The linear thermal expansion coefficient at 300 K should be 33.06 ×10⁻⁶/K, within 0.80 ×10⁻⁶/K. Candidates: 11 crystals of space group R-3m, calculated in turn with PET-OMAD-S in UPET.

Earlier calculations give the shear modulus of each candidate:

```
candidate  shear modulus (GPa)
Sb                       25.07
CaHgO2                   27.68
RbYS2                    27.22
ZrTa2B6                 195.75
CdPb3S4                  23.52
Y2HfB6                  170.40
Sc2ZrB6                 191.22
Sr2NCl                   30.72
TlSbTe2                  17.69
NaHF2                    11.34
LiYTe2                   22.15
```

Among crystals of space group R-3m, a higher shear modulus has mostly gone with a smaller linear thermal expansion coefficient at 300 K in earlier results. The search uses this to pick candidates.

1. The search starts at ZrTa2B6, which gives a linear thermal expansion coefficient at 300 K of 6.36 ×10⁻⁶/K.
2. To bring the value up, NaHF2 is chosen for its lower shear modulus (11.34 GPa). Result: 33.06 ×10⁻⁶/K.

This crystal is the one that was looked for, and the search ends.